### Longitudinal speed of sound search among crystals that contain nitrogen

Task: find which of 9 crystals that contain nitrogen has a longitudinal speed of sound of 8.5 km/s, within 0.1 km/s. Longitudinal speed of sound calculated one candidate at a time with PBEsol in VASP 6.6.1. Table of candidates with mean atomic mass, known in advance:

```
candidate  structure  mean atomic mass (u)
GaAl3N4           Cm                  25.8
Sc5InN6         C2/m                  35.3
Sc2C3N6         C2/m                  19.1
YSc2InN4        P4mm                  43.7
AlGa3P3N         R3m                  42.9
CuSbN2         I-42d                  53.3
TaVN2           Pmm2                  65.0
ScN         P6_3/mmc                  29.5
Hf3C2N        I4/mmm                  95.6
```

Among crystals that contain nitrogen, those with a higher mean atomic mass have mostly had a lower longitudinal speed of sound in earlier results, so the search uses mean atomic mass as a guide. The first candidate, GaAl3N4, gives 9.4 km/s. Above target, so higher mean atomic mass next: AlGa3P3N, mean atomic mass 42.9 u, gives 6.5 km/s. Linear estimate puts the mean atomic mass at about 31.1 u, so ScN (29.5 u) is next. It gives 8.5 km/s. This crystal fits. No further candidates checked.